Among 13 crystals that contain palladium, one with a Fermi velocity of 8.20 ×10⁵ m/s, within 0.30 ×10⁵ m/s, is sought. Candidates are calculated one at a time with PBEsol in Quantum ESPRESSO 7.5.

For each candidate, the volume per atom from earlier calculations is as follows.

| candidate | structure | volume per atom (Å³) |
|---|---|---|
| YPd2Sn | Heusler | 18.7 |
| CoNiPd | P3m1 | 12.0 |
| Ni2PdPt | C2/m | 12.9 |
| CoPdO2 | R-3m | 10.1 |
| Al2Pd | antifluorite | 17.0 |
| PdPtGe2 | P4mm | 15.5 |
| Li2Pd | P6/mmm | 13.5 |
| TiPdSi2 | Pmmm | 13.8 |
| PdPtTe2 | R3m | 22.3 |
| PdPt3 | R-3m | 14.9 |
| CoPd | R-3m | 12.8 |
| CoNiPd2 | P2/m | 12.8 |
| Co2PdGe | Heusler | 12.2 |

For crystals that contain palladium, earlier results link a larger volume per atom mostly to a higher Fermi velocity. The search uses this to choose candidates. For CoPd, the first candidate, the Fermi velocity is 3.58 ×10⁵ m/s. The result is too low, so YPd2Sn follows, with a larger volume per atom of 18.7 Å³. It yields 5.08 ×10⁵ m/s. Since the value is too low, the search moves to a larger volume per atom: PdPtTe2 (22.3 Å³), giving 7.96 ×10⁵ m/s. The value falls inside the tolerance, so the search stops with this crystal.